The question is at which pressure the density of HfTiSe4 (P-4m2) equals 7.18 g/cm³, to within 0.02 g/cm³. It is answered by PET-OMAD-S calculations carried out in UPET. Runs are available only at the following settings: 0, 2, 4 and 6 GPa.

First run: setting 0 GPa, result 6.85 g/cm³. The current result is too low. It is known that pressure raises the density. Accordingly, 2 GPa is chosen next. Result: 7.02 g/cm³.

A straight line through the last two runs reaches the target at about 3.9 GPa. The nearest available setting is 4 GPa, which gives 7.18 g/cm³. The search is terminated: the tolerance is satisfied after three runs.